The biaxial strain in the (10-10) plane is sought at which SiC (P6_3mc) has a density of 3.26 g/cm³, with a tolerance of 0.01 g/cm³. Calculations with PET-OMat-S in UPET 0.3.1 decide the question. Only the settings -1.5, 0, +1.5 and +3 % can be computed.

Starting at 0 %, the result is 3.18 g/cm³. Present result: too low. Relevant relation: stretching a crystal usually lowers its density. Next setting: -1.5 %. Result at -1.5 %: 3.26 g/cm³. The result lies within the tolerance, so the search ends here.